Here the density of Al2O3 (C2/m) should come out at 5.384 g/cm³, within 0.100 g/cm³. The unknown is the share of Al replaced by Ga. We search for it with PET-OMAD-S runs in UPET. Runs are only possible at 0, 25, 50, 75 and 100 %.

A first calculation at 50 % gives 4.855 g/cm³. The value is below the target. To find out which way to move, we add a run at 75 %. This gives 5.390 g/cm³. The target is met, so the search finishes.